Find the share of Co replaced by Ir at which AlCo (CsCl type) has a mean nearest-neighbour distance of 2.51 Å, within 0.01 Å. The runs use PBEsol in Quantum ESPRESSO 7.5. Runs are possible only at 0, 33.3, 66.7 and 100 %.

Run 1, at 100 %, gives 2.59 Å.

An end setting was used first and its value is too high. Only one side is left to search, and 66.7 % comes next, with 2.51 Å.

This matches 2.51 Å within the tolerance, which ends the search.